Which of 11 crystals of four elements has a minimum direct gap of 0.6 eV, within 0.1 eV? To find out, I calculated the minimum direct gap with HSE06 in VASP for one candidate after another.

From earlier calculations I already have the mean nearest-neighbour distance of every candidate. They are listed here:

<table>
<tr><th>candidate</th><th>structure</th><th>mean nearest-neighbour distance (Å)</th></tr>
<tr><td>Mg2TiGeO6</td><td>C2/m</td><td>1.94</td></tr>
<tr><td>BaSrSnO4</td><td>Cmc2_1</td><td>2.19</td></tr>
<tr><td>CdCu2SiTe4</td><td>I-42m</td><td>2.59</td></tr>
<tr><td>AlCd2AuTe4</td><td>I-42m</td><td>2.70</td></tr>
<tr><td>Mg4ZnCdO6</td><td>P-3m1</td><td>2.13</td></tr>
<tr><td>GaAg2BiS4</td><td>I-42m</td><td>2.41</td></tr>
<tr><td>GaCuHg2Te4</td><td>I-4</td><td>2.66</td></tr>
<tr><td>GaInAg2S4</td><td>I-42m</td><td>2.39</td></tr>
<tr><td>Li8GeSnO8</td><td>Amm2</td><td>1.88</td></tr>
<tr><td>Mg2ZnCdTe4</td><td>Cm</td><td>2.74</td></tr>
<tr><td>Ba2ZrTiO6</td><td>Fm-3m</td><td>2.17</td></tr>
</table>

Among crystals of four elements, the earlier calculations mostly pair a larger mean nearest-neighbour distance with a smaller minimum direct gap. I applied this rule only to crystals of four elements when choosing the next candidate.

The search began with GaAg2BiS4, which gave a minimum direct gap of 1.9 eV.

That is too high, so I moved to a crystal with a larger mean nearest-neighbour distance: GaCuHg2Te4, at 2.66 Å. It gave 0.6 eV.

The value is close enough to 0.6 eV, so this crystal is the one I wanted, found after two runs.